Thickness of a film with (11-20) faces required for a target mean nearest-neighbour distance in GeS (R3m)

Search over thickness of a film with (11-20) faces for GeS (R3m). Goal: mean nearest-neighbour distance 2.3427 Å ± 0.0060 Å. Each run uses PBEsol in GPAW 26.7.0. The available settings are limited to 5.6, 11.3, 16.9 and 22.6 Å.

Run 1 at 22.6 Å yields 2.4716 Å.

Run one sat at the edge of the available settings and came out too high. With one side left to search, 16.9 Å is next. Result: 2.4463 Å.

Right direction, too short a step. The next run, at 11.3 Å, gives 2.4451 Å.

The step was in the right direction but too small. At 5.6 Å, further along, the result is 2.3464 Å.

This is within tolerance. The search ends.